## Setting the band gap of Ga4Cl7 (R-3m): a search over pressure

Target: a band gap of 2.733 eV for Ga4Cl7 (R-3m), within 0.010 eV. Variable: pressure. Method: PBEsol in VASP. The available settings are limited to 0, 2, 4 and 6 GPa.

Starting at 0 GPa, the calculation gives 2.822 eV. Run one sat at the edge of the available settings and came out too high. With one side left to search, 2 GPa is next. Result: 2.732 eV. This meets the target of 2.733 eV within tolerance, so no further runs are needed.